# SiGe2Sn (Cm): setting the volume per atom by changing the strain along [100] under uniaxial stress

At which strain along [100] under uniaxial stress does the volume per atom of SiGe2Sn (Cm) reach 25.27 Å³, within 0.03 Å³? Calculations with GFN1-xTB in tblite answer this. Only the values -3, -1.5, 0, +1.5 and +3 % can be sampled in the calculations.

The starting point is 0 %. It gives 25.51 Å³. The last value was too high. It is known that stretching a crystal usually gives it more volume. This points to -1.5 % as the next setting. The run gave 25.34 Å³.

The last change helped but fell short. At -3 %, further along, the result is 25.18 Å³. No setting meets the target. The settings -3 % and -1.5 % are neighbours, and the target of 25.27 Å³ lies between their results. Neither result is within the tolerance. The closest is -1.5 %, with 25.34 Å³. A straight line between the two results reaches the target at about -2.2 %.